Here we want to know what pressure brings the band gap of CaSe (rock salt) to 1.78 eV, within a tolerance of 0.01 eV. Each step is a calculation with PBEsol using VASP 6.6.1. Keep in mind that runs can only be done at the following settings: 0, 2, 4 and 6 GPa.

To begin, a run at 0 GPa yields 1.88 eV.

The first run already used a setting at the end of the range, and its value came out too high. That leaves only the settings on one side of it, so the next run uses 4 GPa. It gives 1.68 eV.

From the last two runs, a linear estimate puts the target at roughly 2.0 GPa. We take 2 GPa, the nearest available setting, and obtain 1.78 eV.

That is within the tolerance, so 2 GPa is the answer, with 1.78 eV after three runs.